### Picking one crystal from crystals of space group R3m that contain nitrogen by its shear modulus

Using MACE-MPA-0 in MACE 0.3.16, candidates from 9 crystals of space group R3m that contain nitrogen are calculated in turn to find a shear modulus of 87.30 GPa, within 3.00 GPa. Known formation energy of the candidates, taken from earlier calculations:

\begin{tabular}{lr}
\hline
candidate & formation energy (eV/atom) \\
\hline
Ni3Sn2IN & 0.037 \\
ZnSiN2 & -0.541 \\
In5As4N & -0.064 \\
Al4As2PN & -0.499 \\
AlIn3Sb3N & -0.036 \\
AlGa7P6N2 & -0.362 \\
Al5As2P2N & -0.527 \\
HfMoCN & -0.815 \\
In5As2P2N & -0.073 \\
\hline
\end{tabular}

The choice follows earlier results for crystals of space group R3m that contain nitrogen: those with a higher formation energy mostly have a lower shear modulus. Starting with In5As2P2N: 24.10 GPa. That is below the target, so the next candidate should have a lower formation energy: ZnSiN2, whose formation energy is −0.541 eV/atom. It gives 86.74 GPa. That matches the target of 87.30 GPa within the tolerance. Search done after two runs.